The task is to bring the mean nearest-neighbour distance of Mg2Sn (antifluorite) to 2.94 Å, within 0.01 Å, by changing the biaxial strain in the (001) plane. Each run is a PET-MAD-S 1.6 calculation in UPET. The available settings are -1.5, 0, +1.5 and +3 %. Runs at any other setting are not possible.

The first setting is 0 %. It gives 2.92 Å.

From physics we know that stretching a crystal usually moves its atoms apart. The current value is too low, so we move to +1.5 %. The result is 2.94 Å.

The value matches 2.94 Å within the tolerance, and no further run is needed.